Which of these 11 crystals that contain gallium has an effective electron mass of 0.350 mₑ? We accept anything within 0.010 mₑ and check candidates one by one with PBE calculations in the unnamed code. The table below lists the minimum direct gap for each candidate, taken from earlier calculations.

| candidate | structure | minimum direct gap (eV) |
|---|---|---|
| GaInCu2O4 | P-3m1 | 0.857 |
| Sc3GaN4 | R-3m | 1.595 |
| Mg3AlGaO6 | R3m | 2.936 |
| YAlGaN3 | P3m1 | 1.592 |
| AlGaIn2Se6 | Cm | 0.853 |
| Y2AlGa2InN6 | P1 | 2.201 |
| GaIn4P5 | R3m | 0.372 |
| GaIn5P6 | P31m | 0.590 |
| GaInO3 | R-3c | 1.263 |
| GaIn2P3 | Cm | 0.660 |
| YSc3GaN5 | R3m | 1.262 |

We can use a trend from earlier results: among crystals that contain gallium, the minimum direct gap and the effective electron mass mostly rise together. So when the effective electron mass should be larger, we pick a candidate whose minimum direct gap is larger. Our first choice is GaIn5P6, and we get 0.053 mₑ. With the value below the target, Y2AlGa2InN6 is tried next for its larger minimum direct gap of 2.201 eV. The result is 0.355 mₑ. So this crystal is the one we wanted, and we are done.